For In3CuAg2Sn2 (Pm), I searched for the biaxial strain in the (100) plane that gives a density of 8.16 g/cm³, within 0.01 g/cm³. The runs used PBEsol in VASP. I can only run it at -1.5, 0, +1.5 and +3 %.

Starting at 0 %, I got 8.29 g/cm³.

The current value is too high. The relevant fact here is that stretching a crystal usually lowers its density. Following it, the next setting is +1.5 %. That run gives 8.22 g/cm³.

A straight line through the last two runs reaches the target at about +2.8 %. The nearest available setting is +3 %, which gives 8.16 g/cm³.

That is close enough to the target of 8.16 g/cm³, and I stopped there.

I have put every run in the table below, in order.

| strain (%) | density (g/cm³) |
|---|---|
| 0 | 8.29 |
| 1.5 | 8.22 |
| 3 | 8.16 |